At which strain along [0001] under uniaxial stress does the density of TaMoN2 (P3m1) come to 12.35 g/cm³, within 0.01 g/cm³? PET-OMAD-S calculations in UPET 0.3.1 were used to find out. The calculations could be set up at -1, -0.5, 0, +0.5 and +1 % and at no other settings.

A first calculation at 0 % returned 12.39 g/cm³. Because stretching a crystal usually lowers its density, and because the value so far was too high, the search continued with +0.5 %. This run gave 12.35 g/cm³. The tolerance was met, and the search ended here.